### Search among crystals of three elements for a crystal with a given minimum direct gap

The aim is to find, among 12 crystals of three elements, a crystal whose minimum direct gap is within 0.10 eV of 1.29 eV. Each candidate is calculated in turn with optB88-vdW in VASP. All crystal structures were relaxed beforehand with r2SCAN+D3(BJ).

For all candidates, the mean atomic mass is known beforehand and listed below.

| candidate | mean atomic mass (u) |
|---|---|
| Ga3InSe4 (P3m1) | 80.0 |
| Ga3InTe4 (P3m1) | 104.3 |
| Mo2Se3S (Pmn2_1) | 76.8 |
| W2Se3S (Cm) | 106.1 |
| ZnSi2H6 (P2_1/c) | 14.2 |
| H3C3S (P2_1/c) | 10.2 |
| ZnH6C2 (P2_1/c) | 10.6 |
| MgCu2F12 (P-4m2) | 25.3 |
| NbBr3O (C2/m) | 69.7 |
| HfPtSe4 (P2/m) | 114.9 |
| TeH3C4 (P2_1/c) | 22.3 |
| WMo3S8 (Imm2) | 60.7 |

Since earlier results for crystals of three elements show that a higher mean atomic mass mostly goes with a smaller minimum direct gap, the choice follows this trend. TeH3C4 comes first and gives 1.94 eV. A higher mean atomic mass should lower the result, so WMo3S8 (60.7 u) is calculated next, giving 1.52 eV. A straight line through the last two results puts the target at a mean atomic mass of about 81.7 u. Of those left, Ga3InSe4 (80.0 u) comes nearest and gives 0.58 eV. A straight line through the last two points gives a mean atomic mass of about 65.4 u. We take NbBr3O, whose mean atomic mass of 69.7 u is nearest among those left, and obtain 1.56 eV. From the last two results, a straight line suggests a mean atomic mass of about 72.5 u. Mo2Se3S, with 76.8 u, is nearest among the rest and gives 1.25 eV. It is thus the crystal sought, identified after five runs.